The goal is a mean nearest-neighbour distance of 2.039 Å, to within 0.030 Å, among 12 crystals that contain gallium. Candidates are calculated one after another with PBEsol in VASP. The mean atomic mass of each candidate, known beforehand, is listed below.

| candidate | structure | mean atomic mass (u) |
|---|---|---|
| Al3Ga2In5As10 | Pm | 77.2 |
| GaCd3Pt2 | Pn-3m | 132.9 |
| GaNi6Si2 | P-62m | 53.1 |
| Ga3BSb3N | Cm | 74.9 |
| Al2GaInO6 | P-6m2 | 33.5 |
| HfGa4O8 | C2/m | 45.0 |
| Ga2Te5 | I4/m | 111.1 |
| GaCuSe2 | P4/mmm | 72.8 |
| Ga2In4As3N3 | Cm | 72.1 |
| YGa2InN4 | I-4 | 49.9 |
| Ga3In5N8 | Cmm2 | 56.0 |
| Ga2In4Sb3As3 | C2 | 99.1 |

Among crystals that contain gallium, a higher mean atomic mass has mostly gone with a larger mean nearest-neighbour distance in earlier results, and the search uses this.

1. The calculation for Ga2In4Sb3As3, the first candidate, yields 2.578 Å.
2. Since that is too high, HfGa4O8, with a lower mean atomic mass of 45.0 u, is next. Result: 1.894 Å.
3. The linear estimate is a mean atomic mass of about 56.5 u. Of the remaining candidates, Ga3In5N8 comes closest with 56.0 u, and it gives 2.046 Å.

The crystal fits the target 2.039 Å. The search is finished.